Here I determine the biaxial strain in the (001) plane at which Ti4Co4NiRu (P4/mmm) reaches a strain normal to the plane of −0.576 %, within 0.100 %, by calculation with PET-OMat-S in UPET. The settings available to me are -1.5, -0.75, +0.75 and +1.5 %, and nothing in between.

My first calculation is at −0.75 %, and the result is 0.600 %.

So far the value is too high. From physics, a crystal that is stretched in a plane usually gets thinner across it. I therefore continue with +0.75 %, and the result is −0.540 %.

This is within the tolerance, so the search ends here after two runs.